Among 15 films with (11-20) faces, a crystal with an electron affinity of 4.1 eV, within 0.1 eV, is sought. Candidates are calculated one after another with PBE, using Quantum ESPRESSO 7.5. The band gap of each candidate is known from earlier calculations and is listed below.

| candidate | crystal structure | film | band gap (eV) |
|---|---|---|---|
| Cd5SeS4(11-20) | R3m | 4.2 Å | 2.024 |
| AlBAs2(11-20) | R3m | 7.4 Å | 0.724 |
| ZnTe(11-20) | wurtzite | 4.4 Å | 2.682 |
| Ga4InAs2P3(11-20) | R3m | 6.0 Å | 0.532 |
| Al2InSb3(11-20) | P3m1 | 4.5 Å | 1.332 |
| SiC3(11-20) | R3m | 5.7 Å | 0.502 |
| CdHgTeS(11-20) | – | 8 Å, Te at the surface | 0.715 |
| ZnSiN2(11-20) | R-3m | 8.5 Å | 1.292 |
| Ga2PN(11-20) | P3m1 | 7.1 Å | 1.048 |
| LiAlO2(11-20) | R-3m | 4.2 Å | 2.493 |
| BaSrO2(11-20) | R-3m | 7.6 Å | 1.688 |
| Pb2TeSe(11-20) | R-3m | 9.0 Å | 1.048 |
| Al2Ga2AsP3(11-20) | R3m | 9.8 Å | 0.981 |
| Si3GeSn2(11-20) | P3m1 | 4.2 Å, H-capped | 1.905 |
| LiBC(11-20) | P6_3/mmc | 6.9 Å | 1.084 |

In earlier results for films with (11-20) faces, the band gaps and electron affinities mostly move in opposite directions: a larger band gap goes with a smaller electron affinity. The search draws on this.

The search starts with Ga2PN(11-20), for which the calculation gives 4.3 eV. As the value is too high, a candidate with a larger band gap is selected, namely ZnSiN2(11-20), with 1.292 eV. Its result is 4.1 eV. The crystal thus meets the target of 4.1 eV, and the search concludes.